At what pressure does the volume per atom of Zr3HfO8 (C2/m) come to 10.60 Å³, within 0.03 Å³? To answer this, we ran calculations with r2SCAN in VASP at a sequence of settings. The calculations could only be carried out at 0, 4, 8 and 16 GPa, so the answer has to be read from these settings.

We began at 0 GPa and obtained 10.91 Å³.
The value obtained so far was too high, and since pressure lowers the volume per atom, the search moved to 8 GPa, which gave 10.60 Å³.
Since this is within the tolerance, the search was complete.